## Finding the pressure that gives Zn4Te2SeS (Amm2) a target band gap

For Zn4Te2SeS (Amm2), the pressure is sought at which the band gap comes to 0.827 eV (within 0.006 eV). Calculations with PBE+D4+SOC in VASP were used for this. Geometries were taken from a previous relaxation with PBEsol. Runs can only be performed at the following settings: 0, 2, 4 and 6 GPa.

The first run, at 6 GPa, gives 0.852 eV. The first run was made at an extreme of the available settings, and its result was too high. Only settings on one side therefore remain, so 4 GPa was tried next. This gave 0.824 eV.

The result is close enough to the target of 0.827 eV, and two runs were needed in total. Interpolating between the runs, a value of exactly 0.827 eV is estimated at about 4.21 GPa.